Among 9 crystals of space group P4/mmm, we seek a mean nearest-neighbour distance of 2.0866 Å, allowing a deviation of 0.0300 Å. Calculations with MACE-MPA-0 in MACE 0.3.16 proceed one candidate at a time.

Each candidate comes with a known mean atomic mass, listed here.

| candidate | mean atomic mass (u) |
|---|---|
| ZrTaB2 | 73.45 |
| Ba2HfNbO6 | 64.21 |
| ZnPbSeS | 95.90 |
| RbHf2AlO6 | 56.54 |
| AlCu | 45.26 |
| LiMg6AlO8 | 19.23 |
| ZnAgPt2 | 140.85 |
| FeAuIr6 | 175.77 |
| NaScZr2O6 | 34.64 |

Earlier results for crystals of space group P4/mmm show that those with a higher mean atomic mass mostly have a larger mean nearest-neighbour distance. This guides the choice of candidates. A first calculation, for ZnPbSeS, returns 2.8424 Å. We are above the target and move to LiMg6AlO8, whose mean atomic mass of 19.23 u is lower. This gives 2.0269 Å. A linear estimate from the last two results places the target near a mean atomic mass of 24.84 u. We take NaScZr2O6, the closest of those left at 34.64 u, and obtain 2.2031 Å. This search does not reach its target of 2.0866 Å. After three runs, the results and the guiding rule confine the mean atomic mass of the wanted crystal to values between 19.23 u and 34.64 u, a range that no untried candidate occupies. The value nearest to it is 2.0269 Å, obtained for LiMg6AlO8.